Screening crystals of 5 elements for a target transverse speed of sound

To find which of 12 crystals of 5 elements has a transverse speed of sound of 2.67 km/s within 0.02 km/s, I calculated the transverse speed of sound for one candidate at a time with GFN1-xTB in tblite. The mean atomic mass of each candidate, known in advance, is listed here.

```
candidate	structure	mean atomic mass (u)
Al3Ga2InAs4P2	P1	58.07
Al3Ga2InAs3P3	Cm	54.41
ScAl4Ga2InP8	Pm	40.93
Al4Ga2SbAs4P	C222	58.32
AlGa3InAs3P2	Cm	63.77
Al2Ga2SbAsP2	C2	56.51
Al5Ga2InAs6P2	Pm	56.29
Al2Ga2SbAs2P	Ama2	62.00
ScAlGa6In4N12	Cm	46.57
Al2Ga5InSb2P6	Fmm2	59.17
AlGa2In3As3P3	P31m	69.05
Al6Ga4In2As3P9	P1	48.91
```

Looking at earlier results for crystals of 5 elements, the ones with a higher mean atomic mass mostly show a lower transverse speed of sound, so the mean atomic mass serves as a guide in the choice. For ScAl4Ga2InP8, the first one tried, the transverse speed of sound is 2.93 km/s. Too high. A higher mean atomic mass should help, so Al6Ga4In2As3P9 is next, with a mean atomic mass of 48.91 u, and it gives 2.91 km/s. We are above the target, so I chose Al4Ga2SbAs4P, which has a higher mean atomic mass (58.32 u). The calculation gives 2.55 km/s. A straight line through the last two results puts the target at a mean atomic mass of about 55.18 u. Of the remaining candidates, Al3Ga2InAs3P3 comes nearest (54.41 u), and it gives 2.67 km/s. So this crystal is the one, found after four runs.